Among 14 crystals of space group R-3m, we look for one whose mean nearest-neighbour distance comes to 2.77 Å, allowing 0.03 Å either way. We calculate the mean nearest-neighbour distance with RPBE in SIESTA 5.4.2, one crystal at a time. The following table gives the mean atomic mass of each candidate. These values are known before the search begins.

| candidate | mean atomic mass (u) |
|---|---|
| Nb7Ni6 | 77.1 |
| Zn4GaAuOs2 | 113.6 |
| Si4Sn | 46.2 |
| MgZnO2 | 30.4 |
| Ru3W2 | 134.2 |
| Ta7Co6 | 124.6 |
| Hf3N2 | 112.7 |
| Nb7Cu6 | 79.4 |
| CoNiO2 | 37.4 |
| Ni3Sn2S2 | 68.2 |
| Mg3ZnO4 | 25.3 |
| AgAu4 | 179.2 |
| Si4C | 24.9 |
| CoAgO2 | 49.7 |

Let us use what is already known about crystals of space group R-3m. For these crystals, earlier results show that a higher mean atomic mass mostly comes with a larger mean nearest-neighbour distance, and this helps us decide which candidate to try.

1. The first candidate is Mg3ZnO4. Its mean nearest-neighbour distance comes out as 2.16 Å.
2. Too low, so next comes Ru3W2 with a higher mean atomic mass of 134.2 u, giving 2.76 Å.

This lies close enough to 2.77 Å, so the search ends with this crystal after two runs.